### Selection of crystals of space group C2/m by Debye temperature

The aim was to find which of 10 crystals of space group C2/m had a Debye temperature of 381.41 K, within 20.00 K. The Debye temperature was calculated for one candidate at a time with GFN1-xTB in tblite.

The mean atomic mass of every candidate was already known and is listed below.

```
candidate,mean atomic mass (u)
Ru3PbO8,53.2
CrW7,167.4
TiRu3O8,39.9
Si5Sn,43.2
CdPb5Se6,135.2
Ti3CN2,30.6
SiSn,73.4
Si4Sn,46.2
Ti2VCN2,31.1
Zr2HfWS8,66.8
```

In earlier results for crystals of space group C2/m, those with a higher mean atomic mass mostly had a lower Debye temperature, and this trend guided the search.

Ti3CN2 was taken as the first candidate. Its Debye temperature was 731.97 K.

Being too high, this pointed to a crystal with a higher mean atomic mass. The choice was CdPb5Se6, with 135.2 u, and it gave 202.35 K.

Being too low, this pointed to a crystal with a lower mean atomic mass. The choice was SiSn, with 73.4 u, and it gave 260.88 K.

To raise the value, a lower mean atomic mass was needed. Si5Sn, with a mean atomic mass of 43.2 u, came next and gave 405.65 K.

A linear estimate from the last two results placed the target near a mean atomic mass of 48.3 u. The closest remaining candidate was Si4Sn, at 46.2 u, which gave 393.28 K.

The search ended here, since this crystal was the one being looked for.